The question is which of 11 crystals with the half-Heusler structure has a density of 9.72 g/cm³, within 0.20 g/cm³. I calculate the density with r2SCAN in VASP, one candidate at a time. The mean atomic mass is already known for every candidate and is listed below.

| candidate | mean atomic mass (u) |
|---|---|
| MgPtSb | 113.7 |
| MnNiSb | 78.5 |
| TmNiSb | 116.5 |
| CdPtSi | 111.9 |
| ZnNiSb | 81.9 |
| YNiSb | 89.8 |
| TaRuAs | 119.0 |
| LuPtBi | 193.0 |
| TaRuSb | 134.6 |
| HfZnSb | 121.9 |
| TaRuBi | 163.7 |

My choice follows a trend from earlier results for crystals with the half-Heusler structure: a higher mean atomic mass mostly means a higher density.

1. First run: ZnNiSb, giving 8.02 g/cm³.
2. Since the result is below the target, I picked a crystal with a higher mean atomic mass: CdPtSi, at 111.9 u. It gives 9.84 g/cm³.

The result meets the target value 9.72 g/cm³, so this is the crystal I was looking for.